Finding the thickness of a film with (110) faces that gives Y4TaN5 (I4) its target mean nearest-neighbour distance

We want the thickness of a film with (110) faces at which the mean nearest-neighbour distance of Y4TaN5 (I4) comes to 2.2251 Å, give or take 0.0010 Å. Calculations with PET-OMat-S in UPET 0.3.1 should tell us. The settings available for runs are 5.3, 10.5, 15.8 and 21.1 Å, and only those.

At 21.1 Å, the first result is 2.2280 Å. Too high at the very first setting, which was already at the edge of the range. So the search can only continue on one side, and 10.5 Å is the next stop. It returns 2.2163 Å. The target lies between the results at 10.5 Å and 21.1 Å, so the next run is at 15.8 Å, in between. It gives 2.2245 Å. Good enough: it is inside the tolerance band around 2.2251 Å, so no further runs are needed.